CdSe (wurtzite): biaxial strain in the (0001) plane for a specified density

Goal: a density of 5.68 g/cm³ for CdSe (wurtzite), within 0.01 g/cm³, set by biaxial strain in the (0001) plane. All runs are Stillinger-Weber calculations in LAMMPS 22 Jul 2025. Runs are possible only at -0.75, 0, +0.75 and +1.5 %.

The search begins at 0 %, with a result of 5.74 g/cm³.

The current value is too high, and stretching a crystal usually lowers its density. The search therefore moves to +1.5 %. The result there is 5.62 g/cm³.

A straight line through the last two runs reaches the target near +0.75 %. The nearest available setting, +0.75 %, gives 5.68 g/cm³.

With this result inside the tolerance, the search ends. It took three runs.